### Searching among films with (10-10) faces for a wanted surface energy

We search among 14 films with (10-10) faces for one whose surface energy equals 1.0 J/m² to within 0.1 J/m². Each candidate is calculated in turn, using PET-MAD-S 1.6 in UPET 0.3.1. Each candidate's mean nearest-neighbour distance is available from earlier calculations, and the table that follows sets these values side by side.

```
candidate	crystal structure	film	mean nearest-neighbour distance (Å)
Nb2CN(10-10)	P-3m1	10.4 Å	2.1788
TiMoN2(10-10)	P-3m1	5.0 Å	2.0428
CsCdBr3(10-10)	P6_3/mmc	6.6 Å	2.9532
KAlMo2O8(10-10)	P-3m1	4.9 Å	1.8001
Al(10-10)	hcp	9.8 Å	2.8161
Al3CoNi2(10-10)	P-3m1	14.0 Å	2.4115
TaNb2N3(10-10)	R32	7.4 Å	2.1377
Ti3Be2Ga(10-10)	P-3m1	7.3 Å	2.4451
HfAl2(10-10)	P6_3/mmc	13.5 Å	2.7245
NiCuSb2(10-10)	P-3m1	10.5 Å	2.5248
HfMoP(10-10)	P-62m	12.0 Å	2.5476
ZrTa2C3(10-10)	P-3m1	8.4 Å	2.0871
MgTe(10-10)	wurtzite	15.8 Å	2.7572
Ca3Ag3AsP2(10-10)	P-62m	6.0 Å	2.6704
```

Among films with (10-10) faces, a larger mean nearest-neighbour distance has mostly gone together with a lower surface energy in earlier results, and the search uses this to decide which candidate to try.

The search begins with KAlMo2O8(10-10), which yields 2.3 J/m². That result is too high, so a crystal with a larger mean nearest-neighbour distance comes next: Nb2CN(10-10), whose mean nearest-neighbour distance is 2.1788 Å. It gives 2.5 J/m². Nb2CN(10-10) brings the value further from the target, contrary to the guide. The mean nearest-neighbour distance is therefore not all that counts, and the search continues. Because the last value is too high, the next candidate should have a larger mean nearest-neighbour distance. Ca3Ag3AsP2(10-10), at 2.6704 Å, is chosen and yields 1.1 J/m². Because this result meets the target of 1.0 J/m² within the tolerance, this crystal is the one the search was after.